Calculations with PBE, performed in the unnamed plane-wave code, were used to establish at which share of Sr replaced by Ba the lattice parameter a of SrCa5 (C2/m) came to 6.878 Å within a tolerance of 0.002 Å. Runs were possible only at the following settings: 0, 33.3, 66.7 and 100 %.

The initial setting was 33.3 %, for which 6.900 Å was obtained.
The result exceeded the target. With only one run, the direction of change was not yet known, so a further run was made at 66.7 %, which gave 6.912 Å.
Since the previous step moved away from the target, the setting was changed to 0 %, on the opposite side. The result was 6.877 Å.
As this was within the tolerance, the search stopped at that point.